Maximum atomic spin moment among crystals that contain europium

The aim is to identify, among 12 crystals that contain europium, a crystal whose maximum atomic spin moment is 6.69 μB within 0.01 μB. Calculations with PBE+U in VASP 6.6.1 are performed on one candidate at a time.

The table below lists the volume per atom of every candidate, taken from earlier calculations.

| candidate | volume per atom (Å³) |
|---|---|
| EuGd2S4 (I-42d) | 22.3 |
| Eu7Tl3C2 (Cmmm) | 30.3 |
| Eu4YGa15 (R-3m) | 21.5 |
| Eu3BiSb5 (P2_1/m) | 31.1 |
| EuInRh (Pnma) | 23.7 |
| Eu2MoB2 (Pnma) | 22.4 |
| Eu2NiHg10 (I4/mmm) | 26.6 |
| EuIn2Co9 (P4/mbm) | 14.1 |
| Eu2Ga5Cu3 (P-4m2) | 19.6 |
| EuFe10Mo2 (Immm) | 13.5 |
| Eu2CuAg11 (Pmc2_1) | 20.9 |
| Eu2Zn2As3 (C2/m) | 23.9 |

Among crystals that contain europium, previous calculations indicate that a larger volume per atom generally accompanies a larger maximum atomic spin moment. The search is directed accordingly.

The first candidate is Eu2CuAg11, and its maximum atomic spin moment comes out at 6.74 μB. The value lies above the target. The next candidate is therefore EuIn2Co9, with a smaller volume per atom of 14.1 Å³, and its calculation yields 6.71 μB. As the result is too high, EuFe10Mo2 is chosen next, its volume per atom of 13.5 Å³ being smaller. It produces 6.70 μB. This crystal is therefore the one sought, and the search concludes.